# Biaxial strain in the (010) plane as a handle on the volume per atom of W2TeSe3 (Imm2)

At which biaxial strain in the (010) plane does the volume per atom of W2TeSe3 (Imm2) come to 21.218 Å³, within 0.060 Å³? Calculations with PET-OMat-S+D3(BJ) in UPET 0.3.1 answer this. For this exercise, the available settings are limited to -3.6, -2.4, -1.2 and 0 %.

The first run, at -2.4 %, gives 20.501 Å³. So far the result is too low, and it is known that stretching a crystal usually gives it more volume. The search therefore continues with 0 % and obtains 21.255 Å³. With this, the result is within the tolerance and we stop after two runs. If one interpolates between the runs, 21.218 Å³ itself falls at about -0.12 %.